### A crystal with a chosen minimum direct gap from among crystals of space group Fm-3m

Among 9 crystals of space group Fm-3m, we look for one whose minimum direct gap comes to 4.959 eV within 0.100 eV, calculating the minimum direct gap with r2SCAN0 in VASP 6.6.1 for one candidate after another. Before these calculations were made, the structures had been relaxed with a different method, PBEsol.

For guidance we have the mean atomic mass of each candidate, which is known in advance and given in the following table.

| candidate | mean atomic mass (u) |
|---|---|
| Cs2SnCl6 | 66.36 |
| Ba2TiSnO6 | 53.72 |
| Ba2HfTiO6 | 59.70 |
| Cs2SnBr6 | 95.99 |
| Ba2ZrTiO6 | 50.97 |
| Ba2TiPbO6 | 62.57 |
| Ba2SnPbO6 | 69.66 |
| Cs2SnI6 | 127.33 |
| Li3Bi | 57.45 |

Earlier results for crystals of space group Fm-3m show that those with a higher mean atomic mass mostly have a smaller minimum direct gap. This guides the choice among the candidates.

A first calculation, for Li3Bi, gives 2.675 eV. The value is below the target, and the next candidate is therefore Ba2ZrTiO6, whose mean atomic mass of 50.97 u is lower. Its result is 4.959 eV. That agrees with 4.959 eV within the tolerance, so this crystal is the one we were looking for.